Finding the biaxial strain in the (001) plane for a target band gap in YTaO4 (P2_1)

The task is to find the biaxial strain in the (001) plane that gives YTaO4 (P2_1) a band gap of 3.28 eV. The result may differ from the target by 0.01 eV. Each run uses revPBE in SIESTA. The crystal structures had been relaxed beforehand with a different method, PBEsol. The available settings are limited to -2, -1, 0, +1 and +2 %.

The first run is at 0 %. It gives 3.15 eV.

The result is below the target. A single run gives no direction. So a second run follows at +2 %, and it gives 3.07 eV.

The last step went in the wrong direction. A run on the other side, at -2 %, gives 3.28 eV.

This value is close enough to 3.28 eV. The search ends after three runs.